Picking from crystals that contain potassium by maximum zone-centre phonon frequency without LO shift

Goal: which of 15 crystals that contain potassium has a maximum zone-centre phonon frequency without LO shift of 599 cm⁻¹, within 20 cm⁻¹? Maximum zone-centre phonon frequency without LO shift calculated one candidate at a time, with MACE-MPA-0 in MACE 0.3.16.

Known from earlier runs: the mean nearest-neighbour distance of each candidate. See the table.

| candidate | structure | mean nearest-neighbour distance (Å) |
|---|---|---|
| KYCr2O6 | P-6m2 | 2.08 |
| KLiTa2S6 | Cmmm | 2.55 |
| KPb2BiO6 | I-42m | 2.28 |
| KScTi2O6 | Pmm2 | 1.97 |
| CsKI2 | P-3m1 | 3.70 |
| KLaSi4 | Pmmm | 2.67 |
| KLuZr2O6 | Pmm2 | 2.12 |
| KTaAl2O6 | P4mm | 1.98 |
| KScHf2O6 | P4/mmm | 2.18 |
| K2NbAuO4 | P-6m2 | 2.15 |
| KNi2Sb2P2 | Immm | 2.49 |
| KLaGeO4 | P4/nmm | 2.13 |
| KLaHfRuO6 | F-43m | 2.17 |
| KLaZrRuO6 | F-43m | 2.17 |
| KTaO3 | cubic perovskite | 2.18 |

We pick using a trend seen before in crystals that contain potassium. Those with a larger mean nearest-neighbour distance mostly have a lower maximum zone-centre phonon frequency without LO shift. The trend is not assumed beyond crystals that contain potassium. First calculation, KLaGeO4: 743 cm⁻¹. The value is too high. With a larger mean nearest-neighbour distance of 2.49 Å, KNi2Sb2P2 is next and gives 313 cm⁻¹. From the last two results, a straight line points to a mean nearest-neighbour distance of about 2.25 Å. Ran KPb2BiO6 (2.28 Å): 601 cm⁻¹. So this crystal meets the target of 599 cm⁻¹. Search finished after three runs.